At which strain along [11-20] under uniaxial stress does the Fermi velocity of RhMo (WC type) come to 4.881 ×10⁵ m/s, within 0.009 ×10⁵ m/s? We answer this with calculations using PBEsol in VASP. The setup permits runs at 0, +0.75, +1.5 and +2.25 %. No intermediate or further settings enter the calculation.

The first run, at +1.5 %, gives 4.816 ×10⁵ m/s. This is too low, and one run does not show which way to go, so we make a second run at +2.25 %. It gives 4.753 ×10⁵ m/s. A straight line through the two latest runs points to about +0.73 %. The closest available setting, +0.75 %, returns 4.877 ×10⁵ m/s. The result meets the target of 4.881 ×10⁵ m/s within the tolerance, so the search stops here.

The following table records each run in the sequence in which it takes place.

| strain (%) | mean Fermi velocity (×10⁵ m/s) |
|---|---|
| 1.5 | 4.816 |
| 2.25 | 4.753 |
| 0.75 | 4.877 |